### Looking through crystals that contain boron for a target mean nearest-neighbour distance

Among 9 crystals that contain boron, one with a mean nearest-neighbour distance of 1.676 Å, within 0.020 Å, is wanted. The calculations are done with r2SCAN in VASP, candidate by candidate.

For every candidate, the mean atomic mass is already known. It is given in the following table.

```
candidate   structure  mean atomic mass (u)
In3B2As3P2        R3m                  65.3
AlBN2          Pmn2_1                  16.5
Ni3PdB2            Pm                  50.7
TlCu2BSe4         I-4                  82.3
LaScB2Se6         R-3                  67.9
B2AsP           P-4m2                  31.9
B5Sb3As8           Pm                  63.7
ScIn2BN4         P3m1                  42.7
TaV3B4             Cm                  47.1
```

In earlier results for crystals that contain boron, the mean atomic mass and the mean nearest-neighbour distance mostly rise together, so a higher mean atomic mass points to a larger mean nearest-neighbour distance. This guides the choice.

First, we calculate B5Sb3As8. The result is 2.105 Å. The value lies above the target. We therefore choose a crystal with a lower mean atomic mass, namely B2AsP (31.9 u), which gives 2.000 Å. That is too high. Moving to a lower mean atomic mass, we take AlBN2, whose mean atomic mass is 16.5 u. Its result is 1.636 Å. The search ends without finding the crystal. As the rule guiding the search and the results so far suggest, its mean atomic mass should be between 16.5 u and 31.9 u. No candidate that has not yet been tried lies in this interval. Of the crystals computed, AlBN2 gave the closest value, 1.636 Å.